This search varies the pressure for TiNbO4 (P-4m2) until its density comes within 0.01 g/cm³ of 5.73 g/cm³. Each run uses PBEsol in the unnamed code. Runs are possible only at 0, 1.5, 3 and 6 GPa.

The first run, at 0 GPa, gives 5.64 g/cm³. The value so far is too low. Since pressure raises the density, the next run uses 1.5 GPa. It gives 5.69 g/cm³. The linear estimate from the last two runs is about 2.7 GPa. We run at 3 GPa, the closest available setting, and get 5.73 g/cm³. That is within the tolerance. The search ends after three runs.